Goal: find the pressure at which the lattice parameter a of MnNi (CsCl type) reaches 2.8400 Å, within 0.0040 Å. We run PBE calculations in GPAW. We can run the calculations only at 0, 5, 10 and 15 GPa.

Starting point 10 GPa. Result: 2.8645 Å.

The value so far is too high. Since pressure usually shortens the lattice parameters, the next run moves to 15 GPa, which gives 2.8426 Å.

The result falls within the tolerance, and the search ends.